At which biaxial strain in the (11-20) plane does the volume per atom of AlSb (wurtzite) reach 30.42 Å³, within 0.08 Å³? Calculations with MACE-MPA-0 in MACE answer this. Runs are available only at -2.4, -1.2, 0, +1.2 and +2.4 %.

The run at -1.2 % comes first and gives 29.53 Å³.

It is known that stretching a crystal usually gives it more volume. The value so far being too low, +1.2 % was chosen next and gave 30.38 Å³. This meets the target of 30.42 Å³ within the tolerance, and the search stops after two runs.